## Biaxial strain in the (001) plane and the band gap of HfSnPb2O6 (Pmm2)

This section determines the biaxial strain in the (001) plane at which HfSnPb2O6 (Pmm2) has a band gap of 1.954 eV, within 0.020 eV, using PBEsol in VASP. Calculations can only be run at 0, +1.2, +2.4 and +3.6 %.

The first run, at 0 %, gives 2.350 eV.

Because the opening run already used the outermost setting and came out too high, the search could move in one direction only. The next run used +2.4 %, with the result 2.161 eV.

Still short of the target after a step in the right direction, the search moves on to +3.6 %, which gives 1.950 eV.

This lies within the tolerance, and the search ends here.

About +3.58 % would give exactly 1.954 eV, interpolating between the runs.